Target change in volume per atom among carbon-doped crystals that contain nitrogen

The aim is to find, among 13 carbon-doped crystals that contain nitrogen, one with a change in volume per atom of 0.85 % (tolerance 0.03 %). Candidates are calculated one by one using PET-OMat-S+D3(BJ) in UPET 0.3.1. Values of distance to the site's neighbours from earlier calculations are listed for every candidate below.

```
candidate,crystal structure,defect,mean distance to neighbours (Å)
AlN,zinc blende,"C-doped, cell of 54 atoms",1.905
Si3Ge3N8,Pm,"C-doped, cell of 28 atoms",1.821
Si5GeN8,R-3m,"C-doped, cell of 28 atoms",1.914
YSc3InN5,I4mm,"C-doped, cell of 50 atoms",2.346
Sc4AlN5,R-3m,"C-doped, cell of 40 atoms",2.231
ScN,rock salt,"C-doped, cell of 32 atoms",2.254
Al2GaIn3N6,Cm,"C-doped, cell of 48 atoms",2.051
Mg3N2,P6_3/mmc,"C-doped, cell of 70 atoms",2.055
SiGe5N8,Pm,"C-doped, cell of 28 atoms",1.888
Hf3N4,I-43d,"C-doped, cell of 28 atoms",2.394
Al5GaN6,P31m,"C-doped, cell of 36 atoms",1.915
Al5InN6,P3m1,"C-doped, cell of 48 atoms",1.922
Al2PN,R3m,"C-doped, cell of 28 atoms",1.993
```

Among carbon-doped crystals that contain nitrogen, a larger distance to the site's neighbours has mostly gone with a smaller change in volume per atom in earlier results. The search used this as a guide.

The first candidate is C-doped Mg3N2, with a change in volume per atom of 0.65 %. To bring the value up, a candidate with a smaller distance to the site's neighbours is needed. C-doped Al5InN6, whose distance to the site's neighbours is 1.922 Å, gives 0.87 %. This crystal is therefore the one sought, and the search ends here.